**Which of the films that contain oxygen has the wanted ionisation energy**

Using PBEsol in the unnamed plane-wave code, candidates from 13 films that contain oxygen are calculated one after the other until one has an ionisation energy within 0.09 eV of 5.63 eV.

Previous calculations give these band gaps for the candidates.

| candidate | crystal structure | film | band gap (eV) |
|---|---|---|---|
| La2MgHfSO5(11-20) | – | 11 Å, S at the surface | 3.05 |
| AlGaO3(010) | Cc | 11.2 Å | 3.03 |
| Pb3O4(100) | Pbam | 10.2 Å | 1.30 |
| Zn2SiO4(010) | Pbam | 14.0 Å | 2.01 |
| V2CuO6(100) | P-1 | 3.5 Å | 0.46 |
| AlWO4(110) | C2/m | 4.8 Å | 1.02 |
| MgHfIn2O6(11-20) | P-3m1 | 5.2 Å | 1.76 |
| Ca2Ge3O8(110) | C2/m | 10.3 Å | 3.03 |
| Sr2ZrTiO6(100) | I4/m | 11.2 Å | 3.02 |
| AlBiO3(11-20) | R3c | 5.4 Å | 2.33 |
| TiZnO3(10-11) | R-3 | 4.2 Å | 2.89 |
| GaPO4(110) | C222_1 | 5.0 Å | 4.46 |
| ThSO(100) | P4/nmm | 7.9 Å | 2.13 |

Previous data on films that contain oxygen link a larger band gap to a higher ionisation energy in most cases, and that steers which candidate comes next. For AlWO4(110), the first candidate, the calculated ionisation energy is 5.03 eV. Too low. Next is MgHfIn2O6(11-20), which has a larger band gap (1.76 eV), giving 5.56 eV. This is the crystal we were looking for, so the search stops here.